### The band gap of crystals that contain oxygen and the search for a prescribed value

Among 14 crystals that contain oxygen, a crystal is sought whose band gap is 4.072 eV, to within 0.200 eV. For this purpose the band gap is calculated candidate by candidate with HSE06 using VASP 6.6.1. The structures used here had previously been relaxed with r2SCAN.

For all candidates the mean atomic mass is known in advance. The values are given in the following table.

```
candidate                  mean atomic mass (u)
NaCoO2 (R-3m)                              28.5
HfMoAs2O2 (C2/m)                           76.0
Al4AgAu3O8 (Imm2)                          58.4
HfWO4 (P4/nmm)                             71.1
NaNbO3 (cubic perovskite)                  32.8
NbInO4 (I-4m2)                             45.3
HfTiPb2O6 (P4/mmm)                         73.7
BiSbSeO2 (Cmmm)                            88.3
BaCrO3 (cubic perovskite)                  47.5
Rb2TaNbO6 (Fm-3m)                          54.1
Ca2ZnO3 (P-3m1)                            32.3
SrAl2SnO6 (R32)                            35.6
HfGa4Si2GeO14 (Cm)                         36.8
HfWO4 (P2_13)                              71.1
```

The choice is guided by a trend seen in earlier results for crystals that contain oxygen: among them, a higher mean atomic mass mostly goes with a smaller band gap.

The first candidate is Al4AgAu3O8, for which a band gap of 1.790 eV is obtained.

Since the value falls short of the target, a candidate with a lower mean atomic mass is chosen, namely NaNbO3 (32.8 u). The calculation yields 2.882 eV.

A crystal with a lower mean atomic mass is needed because the last value is too low. The choice falls on NaCoO2 (mean atomic mass 28.5 u), which gives 4.058 eV.

This crystal meets the target of 4.072 eV within the tolerance and is thus the one that was sought. The search required three runs.